At which biaxial strain in the (100) plane does the strain normal to the plane of BaCaTi2O6 (Pmm2) reach -1.6 %, within 0.2 %? Calculations with MACE-MPA-0 in MACE 0.3.16 are used to answer this question. Calculations are available only at the following settings: -2.4, -1.2, +1.2 and +2.4 %.

The first run, at -1.2 %, gives 0.8 %. It is well established that a crystal that is stretched in a plane usually gets thinner across it. As the current result was too high, the setting +2.4 % was the sensible next choice, and it returned -1.6 %. The result falls within the tolerance, which concludes the search.